## Matching a target band gap within a set of crystals that contain antimony

Which of 13 crystals that contain antimony has a band gap of 0.75 eV, within 0.05 eV? We calculate the band gap with PBEsol in FLEUR MaX-R8.1, one candidate at a time. These calculations start from structures relaxed with PBE. The mean atomic mass is already known for each candidate. The table lists it.

| candidate | mean atomic mass (u) |
|---|---|
| AlInSbP (Pmm2) | 73.6 |
| GdYSb2 (R-3m) | 122.4 |
| Sr2AlSbO6 (Fm-3m) | 42.0 |
| VMnSb2 (P-3m1) | 87.4 |
| Sc2AlGaSb4 (P4/mmm) | 84.2 |
| AlGaSbP (Pmm2) | 62.4 |
| Al4SbAs3 (Pmm2) | 56.8 |
| Al2InSb3 (P3m1) | 89.0 |
| Al3SbAsP3 (Pmm2) | 46.3 |
| GeSb2Te4 (R-3m) | 118.1 |
| AlSb (zinc blende) | 74.4 |
| LaCuSbO (P4/nmm) | 85.1 |
| B4Sb3P (P-43m) | 54.9 |

We use a trend from earlier results. In crystals that contain antimony, the band gap is mostly smaller when the mean atomic mass is higher.

The first candidate is GeSb2Te4. Its band gap comes out at 0.00 eV. Since the result is too low, we choose a crystal with a lower mean atomic mass. This is LaCuSbO, at 85.1 u. Its result is 0.00 eV. Below the target. Next candidate: Al4SbAs3, with a lower mean atomic mass of 56.8 u. Result: 0.76 eV. This crystal meets the target of 0.75 eV. The search ends after three runs.